Matching a target volume per atom within a set of crystals of four elements

Which of 17 crystals of four elements has a volume per atom of 10.6 Å³, to within 0.7 Å³? To answer this, the volume per atom is calculated candidate by candidate with SevenNet-0, using SevenNet 0.13.0.

The candidates are listed below together with their mean atomic mass, which is known beforehand.

| candidate | structure | mean atomic mass (u) |
|---|---|---|
| La2PdPtBi2 | R3m | 166.2 |
| SrCaNF | R3m | 40.2 |
| GaCuSeS | P4/mmm | 61.1 |
| ZnHgSn2O6 | R3 | 59.9 |
| GaAg2BC2 | P-6m2 | 53.4 |
| Ba3NbSn2O9 | P-3m1 | 59.1 |
| RbLi2BiI6 | Fm-3m | 107.0 |
| Ba2ZrSnO6 | Fm-3m | 58.1 |
| FePdSn2Pb2 | C2 | 135.7 |
| TaMoCN | Pmm2 | 75.7 |
| SiGeN2O | Cm | 28.9 |
| LiGeBO4 | I-4 | 22.1 |
| Al8Sb4AsP3 | R3m | 54.4 |
| AlGa3InN5 | Imm2 | 42.1 |
| In6CoCu2Au3 | P2/m | 122.2 |
| SiGeSnO6 | Cc | 35.0 |
| WMo4As3P2 | Cm | 85.4 |

Earlier results for crystals of four elements show that those with a higher mean atomic mass mostly also have a larger volume per atom, and this guides the choice of the next candidate.

The calculation for Ba2ZrSnO6, the first candidate, yields 15.0 Å³. The result is above the target, so we continue with SrCaNF, a candidate with a lower mean atomic mass (40.2 u), and obtain 17.7 Å³. Contrary to the guiding rule, SrCaNF moved the result away from the target, indicating that more than the mean atomic mass is involved. We continue with the remaining candidates. To bring the value down toward the target, a crystal with a lower mean atomic mass is chosen next: SiGeN2O, at 28.9 u, which gives 13.1 Å³. The straight line through the last two results hits the target near 22.8 u in mean atomic mass. Of the crystals left, LiGeBO4 is nearest, with 22.1 u. It comes out at 10.4 Å³. That agrees with the target of 10.6 Å³ closely enough, so this is the crystal in question, and the search stops.